## Memo: biaxial strain in the (0001) plane needed to reach a target volume per atom for ZrHfMo4N6 (P312)

The task is to locate the biaxial strain in the (0001) plane at which ZrHfMo4N6 (P312) reaches a volume per atom of 10.468 Å³, with a tolerance of 0.020 Å³. Calculations were done with r2SCAN in the unnamed code. Only the following settings can be checked: -1, -0.5, 0, +0.5 and +1 %.

Starting at +1 % yields 10.780 Å³. So far the value is too high, and stretching a crystal usually gives it more volume. On that basis 0 % is next. Outcome: 10.622 Å³. Drawing a straight line through the last two results puts the target near -0.97 %. At -1 %, the nearest setting available, the result is 10.464 Å³. That is within tolerance of the target, so the search stops here.